In this exercise we ask at which biaxial strain in the plane normal to [001] the pressure of PtGe (Pnma) reaches -2.5 GPa, within 0.2 GPa. We answer it with r2SCAN calculations in the unnamed code. The available settings are limited to -4.77, -2.16, -1.42, +0.19, +1.4, +1.79 and +3.1 %.

The first run, at -2.16 %, gives 3.7 GPa.

The current value is too high, and stretching a crystal lowers the pressure in it. Both together point to +1.4 % as the next setting. Running it gives -2.0 GPa.

The last two runs define a straight line that meets the target at around +1.71 %. At +1.79 %, the closest setting, we get -2.6 GPa.

We are within the tolerance now, and the search stops.

All of the runs so far are collected in the following table, listed in the order they were made.

```json
[
  {"strain (%)": -2.16, "pressure (GPa)": 3.7},
  {"strain (%)": 1.4, "pressure (GPa)": -2.0},
  {"strain (%)": 1.79, "pressure (GPa)": -2.6}
]
```